Among 12 crystals that contain arsenic, we look for an estimated Vickers hardness of 5.6 GPa within 0.1 GPa, running PBEsol calculations in SIESTA for one candidate at a time.

Earlier calculations give the formation energy for each candidate, as the table lists.

```
candidate          formation energy (eV/atom)
GaInAs2 (P3m1)                        −0.2353
Al3AsP2 (P3m1)                        −0.5267
In3AsP2 (I-4m2)                       −0.2019
In5Sb3As2 (I-4m2)                     −0.1140
Al4SbAs3 (P-43m)                      −0.3507
In5As2N3 (I-4m2)                      −0.0005
GaAs (wurtzite)                       −0.3142
Al3SbAsP (P3m1)                       −0.3289
Al3SbAs2 (P3m1)                       −0.3170
AlGa2As2P (Imm2)                      −0.3940
AlGaSbAs (P3m1)                       −0.2334
In3As2P (I-4m2)                       −0.2067
```

For crystals that contain arsenic, earlier results show that the estimated Vickers hardness mostly falls as the formation energy rises, with a higher formation energy giving a lower estimated Vickers hardness. This steers the search.

The search begins with In3AsP2. Its estimated Vickers hardness is 4.5 GPa. To bring the value up, we take Al4SbAs3, a crystal with a lower formation energy of −0.3507 eV/atom. The result is 5.5 GPa. This crystal is the one the search looks for, so it ends here.